# Searching among crystals of space group I-4 for a chosen Young's modulus

Which of 15 crystals of space group I-4 has a Young's modulus of 36.8 GPa, within 5.0 GPa? To answer this, PET-OMat-S calculations are run in UPET on one candidate after another.

The mean nearest-neighbour distance of each candidate, known from earlier calculations, is listed in the table below.

```
candidate,mean nearest-neighbour distance (Å)
MgCu2GeTe4,2.63
LiIn2AgS4,2.49
Li2InBS4,2.14
LiIn2AgSe4,2.61
ZnAu2GeTe4,2.70
MgCdGe2As4,2.52
ZrHfV4H8,1.84
ZrSi5N8,1.77
MgZnCd2Te4,2.75
NaLaW2Se8,2.47
Be4HgTe5,2.50
InTlCu2Se4,2.50
CuAgHgSiTe4,2.65
LiIn2AgTe4,2.80
VCu4O4,1.91
```

Earlier results suggest a useful rule for crystals of space group I-4: where the mean nearest-neighbour distance is larger, the Young's modulus is mostly lower. The search followed this rule in choosing candidates.

1. The first calculation is made for LiIn2AgTe4 and gives 27.3 GPa.
2. The value falls short of the target, and the search therefore moves to a smaller mean nearest-neighbour distance. For MgZnCd2Te4, with a mean nearest-neighbour distance of 2.75 Å, the result is 39.0 GPa.

With this result the search is complete: this crystal is the one that was looked for, and it took two runs to find it.